We searched 10 crystals that contain chlorine for one with a transverse speed of sound of 2.59 km/s (within 0.06 km/s). Candidates were calculated one after another with SevenNet-l3i5 in SevenNet.

The mean atomic mass was already known for every candidate and is listed below.

| candidate | mean atomic mass (u) |
|---|---|
| CsRbClF (P4mm) | 68.2 |
| CuAgCl2 (P4/mmm) | 60.6 |
| CdPtCl6 (R-3) | 65.0 |
| Mg4AsCl5 (P-62m) | 34.9 |
| Na6Se2ClO8F (Fm-3m) | 26.6 |
| CsPbBrCl2 (P4/mmm) | 98.2 |
| K5Br4Cl (I4/mmm) | 55.1 |
| CsRbSnCl6 (F-43m) | 61.1 |
| K3TlCl4 (Pm-3m) | 57.9 |
| Cs2TaCl6 (Fm-3m) | 73.3 |

Among crystals that contain chlorine, a higher mean atomic mass had mostly gone with a lower transverse speed of sound in earlier results, and we chose candidates accordingly.

The search began with CdPtCl6. Its transverse speed of sound was 1.58 km/s.

The value was below the target. We moved to a lower mean atomic mass and took Mg4AsCl5 (34.9 u), which gave 2.32 km/s.

From a linear estimate through the last two results, the target lay near a mean atomic mass of 23.9 u. Of the candidates left, Na6Se2ClO8F came closest with 26.6 u. It gave 2.71 km/s.

Between 26.6 u and 34.9 u was where the mean atomic mass of the wanted crystal should have been, according to the search rule and the results collected. When the search ended, no candidate left untried had a mean atomic mass in that range. The result nearest to it came from Na6Se2ClO8F, at 2.71 km/s.